To find which of 10 crystals that contain tellurium has a density of 7.5 g/cm³ within 0.1 g/cm³, calculations with PET-MAD-S 1.6 in UPET were carried out candidate by candidate. Known values of mean atomic mass for the candidates are given in the table.

```
candidate      structure  mean atomic mass (u)
Cu2HgSiTe4           I-4                   108
Hg4TeS3               Cm                   128
Mg2Hg2TeSe3           Cm                   102
MgTe              P6_3mc                    76
Li2ZnGeTe2Se2         P1                    71
NaCuHgTe2          P-4m2                   108
Zn2Cd2TeSeS2          Pm                    78
Hg6Te5S            P-4m2                   156
CdCu2SnTe4          Aem2                   109
GaCuTeS              R3m                    73
```

For crystals that contain tellurium, earlier results indicate that the density is mostly higher where the mean atomic mass is higher. This was taken into account when the candidates were chosen.

First, NaCuHgTe2 was calculated, yielding a density of 6.3 g/cm³.

Too low a result led to the choice of a crystal with a higher mean atomic mass, namely Hg6Te5S (156 u), which yielded 7.7 g/cm³.

This result is too high, so a candidate with a lower mean atomic mass was taken next: Hg4TeS3, with a mean atomic mass of 128 u. It gave 7.5 g/cm³.

This crystal is thus the one that was looked for, and no further candidates were calculated.